# Search of crystals of space group P4/mmm that contain rhodium by density of states near the Fermi level

Among 14 crystals of space group P4/mmm that contain rhodium, which one has a density of states near the Fermi level of 0.414 states/eV per atom, within 0.030 states/eV per atom? Calculations with r2SCAN in GPAW 26.7.0 check one candidate at a time.

The table below gives the volume per atom for each candidate. The values come from earlier calculations.

```
candidate,volume per atom (Å³)
TaCo2Rh,12.76
Ta6PtRh,17.25
PtRhMo6,15.31
Al2PtRh,13.94
NbRh,15.73
Al2Rh,16.82
Nb6PtRh,17.20
Al2RhRu,13.32
TaRh6W,14.43
Al2CoRh,12.43
PtRhW6,15.55
TiAlRh2,14.24
Al2CuRh,13.21
Al4CuRh,16.56
```

Among crystals of space group P4/mmm that contain rhodium, earlier results link volume per atom and density of states near the Fermi level. A larger volume per atom mostly means a higher density of states near the Fermi level. We pick candidates on that basis. First candidate: TiAlRh2. Result: 0.652 states/eV per atom. Above the target. The next candidate, Al2CoRh, has a smaller volume per atom of 12.43 Å³. It gives 0.256 states/eV per atom. Draw a straight line through the last two results. It meets the target at a volume per atom of about 13.15 Å³. So we try Al2CuRh, whose volume per atom is 13.21 Å³. It gives 0.282 states/eV per atom. The value is too low. A larger volume per atom should help, so we try Al2PtRh (13.94 Å³). It gives 0.388 states/eV per atom. The result meets 0.414 states/eV per atom. This is the crystal we sought, found after four runs.